We are looking for a crystal with an effective electron mass of 0.166 mₑ, within 0.010 mₑ, among 11 crystals that contain tin. The effective electron mass of each candidate is calculated with PBE in SIESTA, one by one. Before these calculations, the structures had been relaxed with PBEsol.

The minimum direct gap of every candidate is known from previous calculations. Here they are:

\begin{tabular}{lr}
\hline
candidate & minimum direct gap (eV) \\
\hline
Ca2ZrSnO6 (Amm2) & 3.3 \\
SiGeSn2O8 (C2) & 2.7 \\
CdSnSeS (R3m) & 1.3 \\
MgCdSn2O6 (R3) & 1.8 \\
Mg2GeSnN4 (Pc) & 1.9 \\
SiSn3O8 (C2/m) & 1.2 \\
Ge3Sn3N8 (Pm) & 0.8 \\
Sn3N4 (I-43d) & 0.5 \\
Ge3Sn3N8 (P-6) & 0.8 \\
ZrGe2SnO6 (Amm2) & 1.6 \\
SnSiO4 (Cmmm) & 2.0 \\
\hline
\end{tabular}

For crystals that contain tin, earlier results show that minimum direct gap and effective electron mass tend to rise together: a larger minimum direct gap mostly means a larger effective electron mass. We use this to pick the next candidate. The first candidate is MgCdSn2O6, with an effective electron mass of 0.223 mₑ. The result is above the target, so we turn to a crystal with a smaller minimum direct gap, namely ZrGe2SnO6 (1.6 eV), which gives 0.435 mₑ. ZrGe2SnO6 breaks the rule of thumb. Its result lies further from the target, which shows that the minimum direct gap alone does not decide the outcome. We are above the target and therefore move to a smaller minimum direct gap. For Sn3N4, at 0.5 eV, we find 0.133 mₑ. The value lies below the target. A crystal with a larger minimum direct gap should help, so Ge3Sn3N8 (Pm) (0.8 eV) is next, giving 0.169 mₑ. After four runs, Ge3Sn3N8 (Pm) hits the target with 0.169 mₑ.